Searching among crystals of three elements for a wanted density

Among 12 crystals of three elements, one with a density of 2.6 g/cm³ is wanted. Results within 0.4 g/cm³ count as a match. The density comes from MACE-MPA-0 calculations in MACE, done for one candidate after another.

Each candidate has a known mean atomic mass. These values are given below.

\begin{tabular}{lrr}
\hline
candidate & structure & mean atomic mass (u) \\
\hline
InAlN2 & R3m & 42 \\
Mg3BN3 & P4/mmm & 18 \\
Zn4As2Se & P-6m2 & 70 \\
MgBe3O4 & Pm & 14 \\
YAlO3 & I4/mcm & 33 \\
Hg2PBr & R-3m & 128 \\
Ta2NbN3 & Cm & 83 \\
CrWN2 & P-6m2 & 66 \\
Ti2SeS & Pmc2\_1 & 52 \\
Li6PbO5 & I4mm & 27 \\
Sc2Ti2O7 & Fd-3m & 27 \\
Ga2InAs3 & C222\_1 & 80 \\
\hline
\end{tabular}

We use a trend to guide the search. For crystals of three elements, earlier results link a higher mean atomic mass to a higher density in most cases. For the first run, I chose Ta2NbN3. Its calculated density is 12.6 g/cm³. Since the value is too high, the search moves to a lower mean atomic mass. The next candidate is MgBe3O4, with 14 u. It gives 2.9 g/cm³. The target of 2.6 g/cm³ is met within the tolerance. The search over crystals took two runs.